At which pressure does the density of Cs2Ni3P2I2 (Fmm2) reach 5.5 g/cm³, within 0.1 g/cm³? Calculations with PBEsol in VASP answer this. Only the values 0, 0.5, 1 and 2 GPa can be sampled in the calculations.

A first run at 0 GPa yields 4.9 g/cm³. The value is too low at this point. We moved to 1 GPa, since pressure raises the density. The new value is 5.2 g/cm³.

A linear estimate from the last two runs puts the target near 2.00 GPa. The closest setting is 2 GPa. It gives 5.5 g/cm³. This is within the tolerance of the target. The search ends here.

The table below lists all runs in the order in which they were made.

| pressure (GPa) | density (g/cm³) |
|---|---|
| 0 | 4.9 |
| 1 | 5.2 |
| 2 | 5.5 |